Using PBEsol in ABINIT 10.8.3, we look for the biaxial strain in the (0001) plane at which AlGaInN3 (P3m1) has a band gap of 0.748 eV, give or take 0.007 eV. In this workflow the setting can take the values -1.5, -0.75, 0, +0.75 and +1.5 % and nothing in between.

We start at -0.75 % and obtain 0.684 eV. That falls short of the target. To learn which way to move, we run a second calculation at 0 % and obtain 0.722 eV.

From a straight line through the last two points, the target should lie near +0.51 %. The nearest setting we can use is +0.75 %, and it gives 0.751 eV. With that, the target is reached within the tolerance and the workflow stops.